Goal: find the biaxial strain in its plane at which the minimum direct gap of Ge2CO2 (single layer) reaches 1.593 eV, within 0.020 eV. Calculations with PBE+D3 in CP2K are used to answer this. We can run at -3, -1.5, 0, +1.5 and +3 %, with nothing in between.

The search starts at 0 %, which gives 1.697 eV.

That is too high, and one run does not show which way to move, so a second run goes at +1.5 %. It gives 1.595 eV. This meets the tolerance. Search finished.